## Shear strain between [001] and [010] required for a target mean nearest-neighbour distance in GeSnSe2 (Pm)

Search over shear strain between [001] and [010] for GeSnSe2 (Pm). Goal: mean nearest-neighbour distance 2.669 Å ± 0.001 Å. Each run uses LDA in CP2K. The available settings are limited to 0, +1.2, +2.4 and +3.6 %.

The first run, at 0 %, gives 2.673 Å.
Run one sat at the edge of the available settings and came out too high. With one side left to search, +2.4 % is next. Result: 2.664 Å.
The last two runs, joined by a straight line, put the target near +1.1 %. The run at +1.2 %, the closest setting available, gives 2.670 Å.
The target was 2.669 Å. This result is within tolerance, and the search stops here.

The table gives every run in chronological order.

```
strain (%)  mean nearest-neighbour distance (Å)
0                                         2.673
2.4                                       2.664
1.2                                       2.670
```